## Setting the lattice parameter c of Ti4Al3CoCu8 (P4/mmm) through control of pressure

For Ti4Al3CoCu8 (P4/mmm), the pressure is sought at which the lattice parameter c comes to 26.2381 Å, with a tolerance of 0.0300 Å. Each run uses SevenNet-l3i5 as implemented in SevenNet 0.13.0. The available runs are restricted to the settings 0, 4, 8, 12 and 16 GPa.

A first calculation at 0 GPa gives 26.5453 Å. As the current value is too high and pressure usually shortens the lattice parameters, the search moves to 8 GPa. The result there is 26.4022 Å. The last two results, joined by a straight line, reach the target at roughly 17.2 GPa. At 16 GPa, the nearest available setting, the result is 25.9815 Å. From the last two runs, a linear estimate puts the target at approximately 11.1 GPa. The next run is therefore at 12 GPa, the nearest setting available, and gives 26.2259 Å. The result agrees with the target of 26.2381 Å within the tolerance, so no further run is needed.